Among 13 crystals with the half-Heusler structure, which one reaches a volume per atom of 14.72 Å³, within 1.00 Å³? Calculations with PBEsol in Quantum ESPRESSO go through them one at a time. The table below gives the known mean atomic mass of each candidate.

| candidate | mean atomic mass (u) |
|---|---|
| RbKTe | 84.1 |
| ZnAgN | 62.4 |
| VNiSi | 45.9 |
| LiGaC | 29.6 |
| TiPdSi | 60.8 |
| LiAlC | 15.3 |
| PtMoSi | 106.4 |
| NbRhSi | 74.6 |
| ScAuSn | 120.2 |
| TiInAu | 119.9 |
| TaRuBi | 163.7 |
| ScNiP | 44.9 |
| NaSrSb | 77.5 |

Previous results for crystals with the half-Heusler structure point to a simple pattern. Where the mean atomic mass is higher, the volume per atom is mostly larger as well, and the search follows that.

For the first candidate, RbKTe, the calculated volume per atom is 46.94 Å³.

Above target. Next is LiAlC, chosen for its lower mean atomic mass (15.3 u), and it gives 9.74 Å³.

Joining the last two results with a straight line suggests a mean atomic mass near 24.5 u. Among those left, LiGaC is nearest with 29.6 u. It comes out at 10.00 Å³.

That is too low, so a crystal with a higher mean atomic mass is next: ScNiP, whose mean atomic mass is 44.9 u. It gives 14.74 Å³.

That is a match, which ends the search after four runs.